You wanted to know what strain along [010] under uniaxial stress brings the density of Ni2Pt2SiGe3 (Pm) to 10.391 g/cm³, give or take 0.005 g/cm³. I ran PET-OMat-S calculations in UPET 0.3.1 to find out. I should mention that I'm limited to 0, +1.2, +2.4 and +3.6 %, and runs at any other setting aren't possible.

To begin with I did a run at 0 % and got 10.405 g/cm³.

Because stretching a crystal usually lowers its density, a value that is too high tells you which side of the range to search. I therefore went to +1.2 % and got 10.380 g/cm³. None of the available settings gets within the tolerance. The target of 10.391 g/cm³ sits between the results for 0 % and +1.2 %, adjacent settings, and the better of them is +1.2 % with 10.380 g/cm³. A linear interpolation suggests the target would be reached at about +0.7 %.